The task is to find out at which pressure the minimum direct gap of CaSO4 (F-43m) equals 5.23 eV, within 0.01 eV, using calculations with PBEsol in GPAW. The available settings are 0, 1, 2 and 3 GPa, and runs can only be done at these values.

The calculation at 0 GPa comes first and gives 5.18 eV. Here is what we know so far: the first run used the end of the range, and its value is too low. The remaining settings all lie on one side of it. Trying 1 GPa next, we get 5.23 eV. This falls within the tolerance, so the search is finished.